Ga3InSb4 (R3m): finding the pressure that gives a wanted lattice parameter a

We looked for the pressure at which the lattice parameter a of Ga3InSb4 (R3m) comes to 4.257 Å, allowing a tolerance of 0.010 Å. Each run used PET-OMat-S in UPET 0.3.1. Calculations are available only at the following settings: 0, 2, 4 and 8 GPa.

The first run, at 2 GPa, gives 4.405 Å. The value so far is too high. Since pressure usually shortens the lattice parameters, the next setting to try is 4 GPa, which gives 4.350 Å. A straight line through the last two runs reaches the target at about 7.4 GPa. The nearest available setting is 8 GPa, which gives 4.262 Å. That is close enough to the target of 4.257 Å, and the search ends.